Tuning Al2InAsP2 (I-4m2) to a set in-plane stress through the biaxial strain in the (001) plane

Search for Al2InAsP2 (I-4m2): at what biaxial strain in the (001) plane is the in-plane stress equal to 2.8 GPa, within 0.3 GPa? Each run is a PBEsol+D3 calculation in SIESTA. Runs are available only at -3, -1.5, +1.5 and +3 %.

The search starts at +1.5 %. The result is 1.5 GPa. The value is too low, and more stretching needs more tensile stress. So +3 % comes next. It gives 2.8 GPa. That is close enough to 2.8 GPa. Search done after two runs.